Calculations with PBEsol in the unnamed code are used to find, among 12 point defects in crystals that contain oxygen, a crystal with a change in volume per atom of 2.452 %, within 0.200 %. The candidates are treated one at a time. The distance to the site's neighbours of each candidate is known from earlier calculations and is listed in the following table.

\begin{tabular}{lrrr}
\hline
candidate & crystal structure & defect & mean distance to neighbours (Å) \\
\hline
CdO & rock salt & 3.7\% As & 2.5565 \\
MgBi2O6 & P4\_2/mnm & As-doped, cell of 36 atoms & 1.8919 \\
Ga3InCu4O8 & P2/m & 25\% Pd & 1.9814 \\
Li5TaO5 & C2/m & Hf-doped, cell of 66 atoms & 2.0558 \\
Sc9Al3O2 & P-3m1 & 16.7\% Co & 3.0173 \\
CaCu2O3 & Pmmn & In-doped, cell of 48 atoms & 2.2199 \\
Ti2O3 & R-3c & 16.7\% F & 2.2390 \\
Ba5Ta4O15 & P-3m1 & Cs-doped, cell of 24 atoms & 2.9006 \\
Al4Bi2O9 & Pbam & Ti-doped, cell of 30 atoms & 1.9667 \\
Hf2TiO6 & C222 & 25\% Ag & 1.9379 \\
MgAl2O4 & Cmcm & Cd-doped, cell of 70 atoms & 2.1533 \\
MoBi6O12 & R-3 & P-doped, cell of 38 atoms & 2.5814 \\
\hline
\end{tabular}

Earlier results for point defects in crystals that contain oxygen show that those with a larger distance to the site's neighbours mostly also have a larger change in volume per atom. This tendency guides the choice of candidates here. The calculation for Ti2O3 with 16.7% F, taken first, gives 1.735 %. The result is below the target, which points to a crystal with a larger distance to the site's neighbours. For CdO with 3.7% As, with a distance to the site's neighbours of 2.5565 Å, the value obtained is 2.541 %. This crystal is therefore the one that was sought, and the search ends after two runs.